Looking for the strain along [11-20] under uniaxial stress that gives GaS (P6_3/mmc) a minimum direct gap of 2.202 eV (within 0.020 eV). Using rSCAN in GPAW. Note on geometry. Relaxed earlier with r2SCAN+D3(BJ), a different method. Settings are limited to 0, +1, +2 and +3 %. Other values cannot be run.

Started at +2 %. Result: 1.995 eV.

Too low. One run does not show which way to go. Second run at +1 %: 2.102 eV.

By a straight line through the last two points, the target lies at about +0.1 %. The run at 0 %, the closest setting available, gives 2.206 eV.

This is within the tolerance of the target. The search ends.